Finding a target effective electron mass in crystals that contain boron

Among 8 crystals that contain boron, we look for an effective electron mass of 0.270 mₑ within 0.020 mₑ. Candidates are run one after another, with optB88-vdW in VASP 6.6.1.

Earlier calculations give the minimum direct gap of each candidate. They are listed below.

| candidate | minimum direct gap (eV) |
|---|---|
| AlB2N3 (Cmc2_1) | 4.7 |
| AlBN2 (P-4m2) | 3.2 |
| InBAsN (Amm2) | 0.7 |
| AlBAsN (Amm2) | 2.2 |
| GaBP2 (P-4m2) | 0.9 |
| InBN2 (R3m) | 0.8 |
| InBN2 (P-4m2) | 0.7 |
| GaBAsN (Amm2) | 1.4 |

Earlier results for crystals that contain boron show that a larger minimum direct gap mostly goes with a larger effective electron mass. This guides the choice. The first candidate is InBAsN. Its effective electron mass comes out as 0.185 mₑ. Too low. Next is GaBAsN, whose minimum direct gap is larger, at 1.4 eV. The result is 0.297 mₑ. A line through the last two points suggests a minimum direct gap of roughly 1.2 eV. Among those left, GaBP2 is closest at 0.9 eV and gives 0.260 mₑ. This crystal is the one we were looking for.